### Selecting one of the crystals that contain aluminium by band gap

The aim is to find which of 13 crystals that contain aluminium has a band gap of 2.043 eV, to within 0.100 eV. The band gap is calculated for one candidate at a time with PBEsol in FLEUR MaX-R8.1. Prior to these calculations, all structures had been relaxed using r2SCAN. Each candidate's mean atomic mass is known beforehand and is given in the table below.

| candidate | structure | mean atomic mass (u) |
|---|---|---|
| AlCu5 | P-62m | 57.5 |
| Al3CuAs2Se2 | P-4m2 | 56.5 |
| AlRh | CsCl type | 64.9 |
| Al3AsP2 | P-3m1 | 36.3 |
| ScAlO3 | P4/mbm | 24.0 |
| AlAs | wurtzite | 51.0 |
| Al2Ga3InN6 | P31m | 38.5 |
| Al3InN4 | P-43m | 31.5 |
| Al3Co2Ag | P2/m | 51.1 |
| Al4CoPtIr2 | Cmmm | 93.3 |
| ScAlO3 | C2/c | 24.0 |
| LaYAl2O6 | P-3m1 | 37.8 |
| Ta2Al3Co | R-3m | 83.6 |

Previous results show a tendency, within crystals that contain aluminium, for a higher mean atomic mass to go with a smaller band gap. This informs the order in which candidates are examined.

Al3Co2Ag is taken first, and its band gap is 0.000 eV. This is too low, so a crystal with a lower mean atomic mass comes next: ScAlO3 (P4/mbm), whose mean atomic mass is 24.0 u. It gives 2.196 eV. The result lies above the target. The next choice, Al3InN4, has a higher mean atomic mass of 31.5 u and gives 2.473 eV. Contrary to expectation, Al3InN4 takes the value further from the target, which shows that the mean atomic mass does not determine everything. The search goes on. With the value above the target, a candidate with a higher mean atomic mass is needed, and LaYAl2O6 (37.8 u) gives 3.434 eV. With LaYAl2O6 the value drifted away from the target instead of approaching it. This indicates that the mean atomic mass is not the whole story, and the search continues. Since the result is above the target, AlAs is chosen next for its higher mean atomic mass of 51.0 u. Its result is 1.613 eV. Since the result is below the target, Al2Ga3InN6 is chosen next for its lower mean atomic mass of 38.5 u. Its result is 2.081 eV. The result is within tolerance of the target, which identifies this as the crystal sought.